Finding a specified density of states near the Fermi level among crystals that contain tungsten

Aim of this experiment: find, among 10 crystals that contain tungsten, one with a density of states near the Fermi level of 0.328 states/eV per atom (tolerance 0.040 states/eV per atom). Method: LDA in ABINIT 10.8.3, one candidate after the other. Before these calculations, all structures were relaxed with PBEsol.

Before the search, the mean atomic mass of each candidate is available. The values are these:

```
candidate  structure  mean atomic mass (u)
Hf3WC4         Pm-3m                  95.9
WO2         P4_2/mnm                  71.9
TaVRuW         F-43m                 129.2
HfWC2          P-3m1                  96.6
RuWO5           Amm2                  52.1
Ti2TaW       Heusler                 115.1
W2Si3C5         P3m1                  51.2
ZrWC2          P-6m2                  74.8
TaWO5           Amm2                  63.5
TiRu6W        P4/mmm                 104.8
```

Among crystals that contain tungsten, a higher mean atomic mass mostly goes with a higher density of states near the Fermi level, as earlier results show. We use this to choose which candidate to calculate. We begin with HfWC2. Result: 0.423 states/eV per atom. Too high. The next candidate should have a lower mean atomic mass, so we take Hf3WC4, whose mean atomic mass is 95.9 u. Result: 0.298 states/eV per atom. That meets the target of 0.328 states/eV per atom, so the search stops with this crystal.